**Locating the share of Al replaced by In at which AlN (rock salt) reaches a target lattice parameter a**

Using VASP 6.6.1 with r2SCAN, we locate the share of Al replaced by In at which AlN (rock salt) reaches a lattice parameter a of 4.156 Å to within 0.040 Å. The available settings are limited to 0, 25, 50, 75 and 100 %.

At 25 %, the first calculation yields 4.249 Å. Since one run alone does not reveal the direction and the value is too high, we try 50 % next and obtain 4.413 Å. A linear estimate from the last two runs places the target near 11 %. We run the closest available setting, 0 %, and obtain 4.033 Å. The target of 4.156 Å falls between the results of the adjacent settings 0 % and 25 %. Both miss the tolerance, so the search finds no suitable setting. The best of the two is 25 %, which gives 4.249 Å, and a straight line between the results meets the target at about 14 %.